Screening of crystals of four elements by minimum direct gap

One candidate at a time, r2SCAN calculations in VASP are used to find which of 11 crystals of four elements reaches a minimum direct gap of 3.158 eV, to within 0.100 eV. The table below lists the formation energy for each candidate, as obtained in earlier calculations.

| candidate | structure | formation energy (eV/atom) |
|---|---|---|
| MgSiSb2O8 | Amm2 | −1.77 |
| Sc2HfGeO7 | Cm | −3.28 |
| SrCaAsI | Pmm2 | −1.38 |
| Sr2ZrHfO6 | Pmm2 | −3.66 |
| Y6ScInN8 | P2/m | −1.77 |
| Al2In2BP5 | Cm | −0.38 |
| ZrSi5Ge2C4 | R3 | −0.01 |
| La2AlBiO6 | P-6m2 | −2.93 |
| Zn2Ga3InO8 | R-3m | −1.95 |
| Zn2Pb3Te4Se | C2/m | −0.43 |
| BaHf2PbO6 | I4mm | −3.30 |

Earlier results for crystals of four elements show that those with a higher formation energy mostly have a smaller minimum direct gap. This trend, which holds for crystals of four elements, was used to guide the choice.

The first candidate is Sr2ZrHfO6. Its minimum direct gap comes out as 4.402 eV.

The value exceeds the target. A higher formation energy is chosen, that of La2AlBiO6 (−2.93 eV/atom), giving 3.092 eV.

This matches the target within the tolerance, and the search ends with this crystal.